Task: find the strain along [001] under uniaxial stress that gave LaC2 (I4/mmm) a mean nearest-neighbour distance of 1.758 Å, to within 0.002 Å. The calculations were done with PBE in VASP 6.6.1. Only -0.8, 0, +0.8 and +1.6 % were open to calculation, so the answer had to be chosen from among these values.

The first run, at 0 %, gave 1.744 Å. The result so far was too low. Since stretching a crystal usually moves its atoms apart, the next run used +0.8 %, which gave 1.753 Å. A straight line through the last two runs reached the target at about +1.24 %. The nearest available setting was +1.6 %, which gave 1.762 Å. No setting met the target. The results for +0.8 % and +1.6 %, two neighbouring settings, bracketed 1.758 Å, but both lay outside the tolerance. The nearest was +1.6 % at 1.762 Å, and linear interpolation between them put the target at roughly +1.24 %.